Search for a minimum direct gap target among crystals that contain potassium

Problem: which of 10 crystals that contain potassium has a minimum direct gap of 4.7 eV within 0.2 eV? The minimum direct gap is calculated one candidate at a time with PBEsol in CP2K. For every candidate the mean atomic mass is available in advance:

```
candidate	structure	mean atomic mass (u)
KCNO	Pbcm	20.28
K2SiF6	Fm-3m	24.47
KLiSn4Cl10	I422	54.71
KTaSO2	P4mm	56.82
KLaTaBiO6	P4mm	66.39
KHgTe	C2/m	122.43
K3Bi	Fm-3m	81.57
KBiO2	R-3m	70.02
KBaZrNbO6	F-43m	45.66
Cs2K3AgTeO2	P-4m2	72.29
```

Rule from earlier results, limited to crystals that contain potassium: a higher mean atomic mass mostly goes with a smaller minimum direct gap. This rule guides the choice.

Calculation begins with KBaZrNbO6, which gives 2.2 eV. The value is below the target, which calls for a lower mean atomic mass. KCNO, at 20.28 u, gives 4.7 eV. The tolerance is met, and this crystal is the one looked for. The search took two runs.